**A hunt through crystals that contain tantalum for a given transverse speed of sound**

Can one of 10 crystals that contain tantalum reach a transverse speed of sound of 2.930 km/s? A match within 0.040 km/s counts. We test candidates one after another with PET-OMat-S, run in UPET. Earlier calculations supply one number per candidate: its volume per atom. The table gives these numbers.

```
candidate  structure  volume per atom (Å³)
TiTaSi2         Pmmm                  15.3
Ta2Pt         I4/mcm                  17.7
TaWMoN3           R3                  10.5
Ta5NbC2N4         Cm                  11.8
ZrTa3C4         C2/m                  11.6
TiTaWC3         C2/m                  10.6
TaNbGa6       P4/mmm                  16.1
TaNb5N6         Amm2                  11.1
TaNbN2          Pmma                  10.8
Ta2ReMoP4       P3m1                  15.1
```

Earlier results for crystals that contain tantalum show a pattern. Those with a larger volume per atom mostly have a lower transverse speed of sound. This guides the choice of the next candidate.

We start with TiTaSi2. The result is 2.988 km/s. That is too high. So the next crystal should have a larger volume per atom. We pick TaNbGa6, with 16.1 Å³. It gives 2.947 km/s. So the search has found its crystal. It took two runs.